Problem: find the pressure for which the mean nearest-neighbour distance of YAlO3 (cubic perovskite) equals 2.009 Å within a tolerance of 0.001 Å. Calculations use MACE-MPA-0 in MACE 0.3.16. Consider only 0, 2.5, 5 and 7.5 GPa, since runs at any other setting are not possible here.

Start with 5 GPa. The result is 1.993 Å. The current result is too low. It is known that pressure usually brings the atoms closer together. The search therefore moves to 0 GPa, which gives 2.009 Å. The result is within the tolerance of the target value, so no further run is needed. The search took two runs.